Among 13 crystals of space group C2/m, one with a band gap of 2.74 eV within 0.10 eV is sought. Each candidate is calculated separately using RPBE in SIESTA. The geometries were taken from earlier relaxations with PBEsol. For all candidates the mean atomic mass is known in advance. The values are:

| candidate | mean atomic mass (u) |
|---|---|
| LiNbO3 | 29.6 |
| Cu3AuSn4 | 107.8 |
| Cd4TeSe2S | 95.9 |
| CrAgO2 | 48.0 |
| Sr2NbRuO6 | 46.5 |
| TiO2 | 26.6 |
| Co3NiSi8 | 38.3 |
| ScInN2 | 46.9 |
| Mn5O8 | 31.0 |
| Pb4TeSe2S | 143.3 |
| Mg5ZnO6 | 23.6 |
| Sc3Al2GaN6 | 28.5 |
| CoIr | 125.6 |

Among crystals of space group C2/m, a higher mean atomic mass has mostly gone together with a smaller band gap in earlier results, and the choice was made accordingly. The first calculation is for ScInN2 and gives 1.85 eV. Because the result is too low, TiO2 is calculated next, as its mean atomic mass of 26.6 u is lower. It gives 2.80 eV. This crystal is therefore the one that was looked for.